I look for the thickness of a film with (001) faces at which the mean nearest-neighbour distance of La2SO6 (C2/c) comes to 1.864 Å, within 0.002 Å, using MACE-MPA-0 in MACE 0.3.16. I can give results for 4, 7.9, 11.9 and 15.9 Å only, since these are the settings at which runs are possible.

The first run, at 4 Å, gives 1.834 Å. The first run uses the setting at one end of the range and gives a value that is too low. Only settings on one side remain, so 7.9 Å comes next. It gives 1.849 Å.

The last step went the right way but not far enough, so I go on to 11.9 Å. It gives 1.865 Å. It meets the target of 1.864 Å within the tolerance, so I made no further runs.